At which biaxial strain in the (001) plane does the volume per atom of MgZn2CdO4 (Cm) reach 13.15 Å³, within 0.02 Å³? We answer this with MACE-MPA-0 calculations in MACE 0.3.16. The available settings are -2, -1, 0, +1 and +2 %, and no others can be used for a run.

Our first calculation is at 0 %. It gives 13.40 Å³. So far the result is too high. We know that stretching a crystal usually gives it more volume, and this tells us which side to move to. The next setting is -1 %, and it gives 13.28 Å³.

A straight line through the last two runs reaches the target at about -2.1 %. The nearest setting available is -2 %, and it gives 13.16 Å³. With this, we are within the tolerance of the target, and no further runs are needed.